# Control of the volume per atom of Pb5Te4S (I4/mmm) by the biaxial strain in the (001) plane

We ask at which biaxial strain in the (001) plane the volume per atom of Pb5Te4S (I4/mmm) reaches 32.91 Å³ within 0.10 Å³, and answer this with PBEsol calculations in VASP. We compute this quantity only at -1, 0, +1 and +2 %.

At -1 %, the calculation yields 31.39 Å³. With the current value too low, we turn to +1 %, because stretching a crystal usually gives it more volume. This run yields 32.59 Å³. The straight line through the two most recent points crosses the target at roughly +1.5 %. Running at +2 %, as close as the settings allow, gives 33.20 Å³. No setting meets the tolerance. The target of 32.91 Å³ lies between the results for the neighbouring settings +1 % and +2 %, but neither falls close enough. The closest is +2 %, with 33.20 Å³, and a straight line between the two results reaches the target at about +1.5 %.

For reference, the table below gives each run in chronological order.

```
strain (%)  volume per atom (Å³)
-1                         31.39
1                          32.59
2                          33.20
```